Finding the biaxial strain in the (001) plane that gives GeSn (Cm) a wanted mean nearest-neighbour distance

For GeSn (Cm), we look for the biaxial strain in the (001) plane that brings the mean nearest-neighbour distance to 2.7898 Å, within 0.0007 Å. Each setting is calculated with PBE, using SIESTA. Only the following settings can be run: -1, -0.5, 0, +0.5 and +1 %.

The first run, at +0.5 %, gives 2.7996 Å.

The value so far is too high. Since stretching a crystal usually moves its atoms apart, the next setting should lie on the side that corrects this, so the next run uses -0.5 %. It gives 2.7919 Å.

A linear estimate through the two latest runs points to about -0.77 %. Taking the nearest setting, -1 %, we obtain 2.7894 Å.

With this, the target 2.7898 Å is met within the tolerance. The search is complete.